This search looks among 8 crystals of space group R3m that contain tellurium for one whose effective hole mass equals 0.18 mₑ, within 0.01 mₑ. Candidates are calculated one after the other with r2SCAN+D3(BJ) in GPAW. Before the search begins, the minimum direct gap of each candidate is taken from earlier calculations and listed in the table that follows.

| candidate | minimum direct gap (eV) |
|---|---|
| InTe | 0.8 |
| HgPbTe2 | 0.9 |
| BiSbTeSe2 | 0.8 |
| BiSb3Te5Se | 0.3 |
| CdPbTe2 | 1.0 |
| Ga2TeS | 1.0 |
| GaTe | 1.1 |
| Al2TeSe | 1.9 |

Among crystals of space group R3m that contain tellurium, a larger minimum direct gap has mostly gone with a larger effective hole mass in earlier results. This trend guides the choice of candidates.

For the first candidate, GaTe, the calculation gives 0.24 mₑ. The result is above the target. The search therefore moves to a crystal with a smaller minimum direct gap, InTe (0.8 eV), which gives 0.18 mₑ. With this result inside the tolerance, the crystal is identified, and the workflow stops after two runs.